We looked for a crystal among 14 crystals of space group P4/mmm whose formation energy is -2.500 eV/atom, with a tolerance of 0.080 eV/atom. Each candidate was calculated in turn with LDA in VASP. From earlier calculations we already know the mean nearest-neighbour distance for every candidate. These values are shown here:

| candidate | mean nearest-neighbour distance (Å) |
|---|---|
| Mg2TiMnO6 | 1.9705 |
| La2AlRuSe6 | 2.5937 |
| YScN2 | 2.3198 |
| CaSn2PbO6 | 2.1677 |
| ZnIn2AgPt4 | 2.7529 |
| Al2CuRh | 2.5459 |
| HfTa2Fe | 2.6932 |
| TiVCN | 2.0543 |
| HfTiCN | 2.1836 |
| ZnSnSeS | 2.7138 |
| TiNbC2 | 2.1722 |
| La2ScFeS6 | 2.4451 |
| La2TiGaO6 | 2.0794 |
| CsPbBrCl2 | 3.0207 |

For crystals of space group P4/mmm, a larger mean nearest-neighbour distance usually goes along with a higher formation energy, based on earlier results. This helped us choose the next candidate.

1. For CsPbBrCl2, our first candidate, we get a formation energy of -1.593 eV/atom.
2. This is too high, so next we tried a crystal with a smaller mean nearest-neighbour distance: HfTa2Fe, whose mean nearest-neighbour distance is 2.6932 Å. It gives -0.069 eV/atom.
3. This goes against the rule of thumb: HfTa2Fe takes us further from the target. Clearly the mean nearest-neighbour distance does not decide everything, so we continued. Since the result is too high, the search turns to TiVCN, whose mean nearest-neighbour distance is smaller at 2.0543 Å. Its result is -1.234 eV/atom.
4. This is higher than we want, so we went to Mg2TiMnO6, whose mean nearest-neighbour distance of 1.9705 Å is smaller. We get -2.469 eV/atom.

This crystal fits the target of -2.500 eV/atom, and the search ends after four runs.